**Biaxial strain in the (001) plane as a means of setting the density of LiZnAs (half-Heusler)**

Using GPAW 26.7.0 with LDA, we determine the biaxial strain in the (001) plane at which the density of LiZnAs (half-Heusler) comes to 5.13 g/cm³, allowing a tolerance of 0.01 g/cm³. Runs are limited to -3, -2, -1 and 0 %, and no intermediate settings are available.

The first run, at 0 %, gives 5.00 g/cm³. Physically, stretching a crystal usually lowers its density. As the value so far is too low, the next run was made with −1 %, which yields 5.07 g/cm³. Drawing a straight line through the two most recent points gives about −1.9 % for the target. The closest setting we can use is −2 %, and it yields 5.13 g/cm³. The target value is thus reached within the tolerance, and the search ends at this point.

All runs mentioned in this section appear in the table that follows, arranged in the order of their execution.

```
strain (%)  density (g/cm³)
0                      5.00
−1                     5.07
−2                     5.13
```